For SiGeO4 (P2_1), which biaxial strain in the (100) plane gives an effective hole mass of 2.631 mₑ, within 0.006 mₑ? Each run is a PBEsol calculation in Quantum ESPRESSO. Runs can be made only at -3, -2, -1 and 0 %. Settings in between cannot be run.

The first run is at -3 %. It gives 2.616 mₑ. A value that is too low at an end setting leaves one direction open. The search takes that direction. -2 % gives 2.630 mₑ. The target was 2.631 mₑ. This result is within the tolerance, so the search ends.